Which of 9 crystals of three elements has a shear modulus of 14.3 GPa, within 3.0 GPa? To answer this, the candidates are calculated one at a time with PET-OMat-S in UPET.

The table below lists the mean nearest-neighbour distance of each candidate. These values come from earlier calculations.

| candidate | mean nearest-neighbour distance (Å) |
|---|---|
| YIn5N6 (C2/m) | 2.33 |
| Zr3HfO8 (Immm) | 2.10 |
| TiNb5C5 (Cm) | 2.14 |
| Ti2NiCu (P4/nmm) | 2.55 |
| MnCoNi2 (P3m1) | 2.46 |
| HfNiSi (half-Heusler) | 2.50 |
| MnWB2 (Amm2) | 2.04 |
| CdHg3Se4 (P-43m) | 2.70 |
| Ni4ReMo (C2/m) | 2.54 |

The choice is guided by earlier results. For crystals of three elements, those with a larger mean nearest-neighbour distance mostly show a lower shear modulus.

First, YIn5N6 is calculated. The result is 87.5 GPa. This is too high. So the next candidate should have a larger mean nearest-neighbour distance. It is Ti2NiCu, with a mean nearest-neighbour distance of 2.55 Å. It gives 63.4 GPa. The result is too high. The next candidate is CdHg3Se4, with a larger mean nearest-neighbour distance of 2.70 Å. It gives 14.6 GPa. So this crystal meets the target of 14.3 GPa. The search stops.